Finding the biaxial strain in the (001) plane at which In2Ge2O7 (C2/m) reaches a target band gap

To find the biaxial strain in the (001) plane that brings the band gap of In2Ge2O7 (C2/m) to 2.611 eV (tolerance 0.007 eV), we ran a series of r2SCAN calculations in the unnamed code. Within this study, runs can be made at 0, +0.5, +1 and +1.5 % and at no other setting.

The first run, at +1 %, gives 2.656 eV. Being too high, the result alone does not indicate the way to go, so we tried +1.5 % next and obtained 2.609 eV.

No further settings were tried, as this value falls within the tolerance. The search thus required two runs. Exactly 2.611 eV would follow at approximately +1.479 %, as interpolated between the runs.